### Search over biaxial strain in the (001) plane for a wanted density in LiGeBO4 (I-4)

Runs with PBEsol in VASP are to find the biaxial strain in the (001) plane at which the density of LiGeBO4 (I-4) is 3.68 g/cm³, within 0.01 g/cm³. Only -0.8, 0, +0.8 and +1.6 % are available as settings.

The first setting, 0 %, gives 3.65 g/cm³. Stretching a crystal usually lowers its density. With the value too low, this points to -0.8 %, which gives 3.68 g/cm³. The target of 3.68 g/cm³ is met within tolerance, so the search stops here.